Among 11 crystals of two elements, one with a volume per atom of 8.42 Å³ (tolerance 0.60 Å³) is sought. Each candidate is calculated in turn with PBE in VASP 6.6.1. The mean atomic mass, already known, is listed for each candidate:

```
candidate         mean atomic mass (u)
WB3 (Cu3Au type)                  54.1
ZrF (rock salt)                   55.1
P4C (I-4)                         27.2
KI (NiAs type)                    83.0
B3N (ReO3 type)                   11.6
PbB2 (I4/mmm)                     76.3
ScB4 (P6/mmm)                     17.6
LiW (Cmmm)                        95.4
SbS (Cmcm)                        76.9
CoSi (CsCl type)                  43.5
ZrC (Cmcm)                        51.6
```

Earlier results for crystals of two elements show that those with a higher mean atomic mass mostly have a larger volume per atom. This guides the choice.

The first run, for SbS, gives 23.65 Å³. Too high, hence CoSi, with mean atomic mass 43.5 u, which is lower. It gives 10.79 Å³. To come down, the search turns to a lower mean atomic mass: P4C (mean atomic mass 27.2 u) yields 16.93 Å³. The rule of thumb fails for P4C: its result is further from the target. Mean atomic mass does not settle it, so the search continues. To come down, the search turns to a lower mean atomic mass: B3N (mean atomic mass 11.6 u) yields 8.50 Å³. This matches 8.42 Å³ within the tolerance, so this crystal is the one looked for.